We want a crystal among 16 crystals that contain indium whose minimum direct gap is 1.5 eV to within 0.1 eV. Each candidate is calculated separately with LDA in ABINIT 10.8.3. All structures were taken from an earlier relaxation with PBEsol.

The mean atomic mass of each candidate is known in advance and given below.

```
candidate	structure	mean atomic mass (u)
YIn2N3	Immm	60.1
InF3	R-3c	43.0
GaIn2AsP2	I-4m2	72.7
GaInBP3	P3m1	48.0
InAlN2	P-4m2	42.5
GaInP2	P3m1	61.6
Al2GaInN4	P3m1	36.8
AlGa2In2N5	R-3m	46.6
Al2GaInO6	Pm	33.5
GaInCu2O4	P-3m1	47.0
Al7InN8	P3m1	26.0
GaInP2	R3m	61.6
Ga3InP4	R3m	56.0
Ga2InB2N5	I-4m2	34.6
GaIn3P4	R3m	67.3
Al3InN4	P3m1	31.5
```

Among crystals that contain indium, a higher mean atomic mass has mostly gone with a smaller minimum direct gap in earlier results, and the search uses this.

The first candidate is GaInP2 (R3m), with a minimum direct gap of 0.5 eV.

This is too low, so the next candidate has a lower mean atomic mass: GaInCu2O4, at 47.0 u. It gives 0.9 eV.

To raise the value, the next choice has a lower mean atomic mass: Al2GaInN4, with 36.8 u, giving 1.2 eV.

Drawing a straight line through the last two points gives a mean atomic mass of about 26.6 u for the target. Al7InN8, with 26.0 u, is the nearest remaining candidate and gives 1.5 eV.

This crystal is the one that was looked for, so the search ends after four runs.